Which pressure brings the mean nearest-neighbour distance of Pd4SiGe3 (Pm) to 2.4238 Å? We accept results within 0.0030 Å. Each run is done with UPET 0.3.1 at the PET-MAD-S 1.6 level. Runs can be done at 0, 5, 10 and 20 GPa and nowhere else. Any answer has to come from one of these settings.

The search begins at 0 GPa, with a result of 2.4815 Å. So far the result is too high. From physics, pressure usually brings the atoms closer together. The next setting is chosen on the side this points to. 10 GPa gives 2.4478 Å. A straight line through the last two points hits the target near 17.1 GPa. Running at 20 GPa, the closest setting, gives 2.4221 Å. This value is close enough to the target of 2.4238 Å. The search took three runs.